**Screening films with (010) faces for a given electron affinity**

An electron affinity of 4.5 eV, within 0.1 eV, is sought among 9 films with (010) faces. Candidates are calculated one after another with PBEsol in the unnamed code.

Earlier calculations provide the band gap of all candidates. They are collected in the table below.

| candidate | crystal structure | film | band gap (eV) |
|---|---|---|---|
| Lu2Se3(010) | Immm | 11.0 Å | 1.379 |
| CaF2(010) | Pnma | 7.1 Å | 6.681 |
| Ag2SnTe2Se(010) | Cmc2_1 | 13.4 Å | 0.320 |
| AlAuAsBr(010) | Cc | 9.1 Å | 1.744 |
| Al2In2PN3(010) | Cm | 8.8 Å | 0.871 |
| Ba2ZnAsN(010) | P2_1/m | 4.1 Å | 0.880 |
| CdSiN2(010) | Pna2_1 | 16.7 Å | 1.548 |
| RuPSe(010) | P2_1/c | 5.9 Å | 0.227 |
| YScN2(010) | C2/m | 5.0 Å | 0.234 |

Among films with (010) faces, a larger band gap mostly goes with a smaller electron affinity, according to earlier results. The search made use of this.

RuPSe(010) is calculated first. Its electron affinity comes out as 4.7 eV. This exceeds the target. Ag2SnTe2Se(010) is chosen next, since its band gap of 0.320 eV is larger. The result is 4.5 eV. At 4.5 eV, Ag2SnTe2Se(010) meets the target of 4.5 eV. This took two runs in all.